Using tblite and GFN1-xTB, a series of runs was performed on InP (zinc blende) to locate the share of In replaced by Al at which its Young's modulus equals 78.7 GPa within 1.0 GPa. Only the following settings can be computed: 0, 50, 75 and 100 %.

The value obtained at 100 %, the starting point, is 93.2 GPa.

With the first run at the outermost setting and its value too high, only settings on the opposite side are left to consider. The next run, at 75 %, gives 78.2 GPa.

The result is within the tolerance, so no further runs are needed. The search required two runs in total.

An interpolation between the runs places the exact target of 78.7 GPa near 75.8 %.